**On the shear strain between [001] and [010] required for a given mean nearest-neighbour distance of Ga2In3As4P (Imm2)**

Calculations with PBE, performed in Quantum ESPRESSO, are used to determine the shear strain between [001] and [010] at which Ga2In3As4P (Imm2) attains a mean nearest-neighbour distance of 2.558 Å, to within 0.001 Å. The set of settings at which calculations were possible is limited to 0, +2.25, +4.5 and +6.75 %.

Calculated at 0 %, the value is 2.567 Å. A value that is too high at an extreme setting leaves only one direction open. Accordingly, +4.5 % was examined next, and it gave 2.551 Å. On a linear estimate from the last two points, the target should be reached at roughly +2.5 %. At +2.25 %, the nearest setting available, the calculation gives 2.559 Å. The result is therefore within the tolerance, and the search concludes.